The task here is to pick out, from 9 crystals that contain silicon, one with a minimum direct gap of 3.64 eV to within 0.10 eV. The minimum direct gap is calculated one crystal after another, using PBE in SIESTA 5.4.2. Structures: relaxed earlier with PBEsol, then used as they were. Here is the known mean atomic mass for every candidate:

\begin{tabular}{lrr}
\hline
candidate & structure & mean atomic mass (u) \\
\hline
HfSi4CN8 & Pm & 29.6 \\
MgZnSiO4 & I2\_12\_12\_1 & 26.0 \\
Si2P2S & Cmc2\_1 & 30.0 \\
Ru2Si3 & P-4c2 & 57.3 \\
Si3N4 & P6\_3/m & 20.0 \\
SiGePb2O8 & Pm & 53.6 \\
Si3N4 & Fd-3m & 20.0 \\
SiGe & wurtzite & 50.4 \\
HfSiGePbO8 & Imm2 & 51.2 \\
\hline
\end{tabular}

The choice leans on earlier results for crystals that contain silicon, where a higher mean atomic mass has mostly meant a smaller minimum direct gap. HfSiGePbO8 goes first and comes out at 0.57 eV. That's too low, so next is a crystal with a lower mean atomic mass: Si3N4 (P6_3/m), at 20.0 u. It gives 4.40 eV. A linear estimate from the two most recent results suggests a mean atomic mass of approximately 26.2 u. The nearest remaining candidate is MgZnSiO4, with 26.0 u, which yields 3.66 eV. So this crystal is the one, and no further candidates need checking.